## Searching films that contain tellurium for a wanted electron affinity

Our aim was to find a candidate among 11 films that contain tellurium with an electron affinity within 0.02 eV of 2.59 eV. The calculations were done one crystal at a time in VASP with PW91. The geometries were relaxed first, using PBEsol, and then kept fixed for these calculations. Here are the band gaps of all the candidates, as found in earlier calculations.

```
candidate             crystal structure                     film  band gap (eV)
SrTe(110)                     rock salt                    9.4 Å            1.7
SnPb4TeSe4(11-20)                   R3m                    6.5 Å            0.4
AgInTe2(11-20)                      R3m                    4.6 Å            1.6
Ge2Sb2Te5(010)                       Cm                   12.0 Å            0.4
Sn2TeS(11-20)                      R-3m                    8.5 Å            0.7
Lu2Tl5Bi3Te10(11-20)                  –  11 Å, Lu at the surface            0.5
CdHgTeS(11-20)                     P3m1                    8.7 Å            1.3
Hg3Te2Se(11-20)                    P3m1                    9.0 Å            0.6
Pb3TeSeS(11-20)                    P3m1                    6.5 Å            0.5
Sc2GeTe2Se2(010)                   Imm2                    8.5 Å            0.6
ZnCdTe2(110)                      I-42d                    8.9 Å            1.6
```

Our choice was guided by earlier results for films that contain tellurium, where those with a larger band gap mostly have a smaller electron affinity.

1. We started with Hg3Te2Se(11-20), which gives 4.43 eV.
2. This is too high, so next we tried a crystal with a larger band gap: SrTe(110), whose band gap is 1.7 eV. It gives 2.59 eV.

This matches 2.59 eV within the tolerance, so the search is over.